Tuning the density of Cr2CuS4 (I4_1/amd) through the biaxial strain in the (001) plane

We want to know the biaxial strain in the (001) plane for which the density of Cr2CuS4 (I4_1/amd) comes to 4.08 g/cm³ within 0.01 g/cm³. Calculations with SevenNet-0, carried out in SevenNet, will tell us. Only -2, -1, 0, +1 and +2 % are available as settings for the runs, and any answer must be chosen from among them.

The first calculation, at 0 %, yields 4.11 g/cm³.

Since the value is too high and stretching a crystal usually lowers its density, there is no need to test settings on the other side. The next run, at +2 %, produces 4.04 g/cm³.

A straight line through the last two runs reaches the target at about +0.9 %. The nearest available setting is +1 %, and it gives 4.07 g/cm³.

This result is within the tolerance, which completes the search.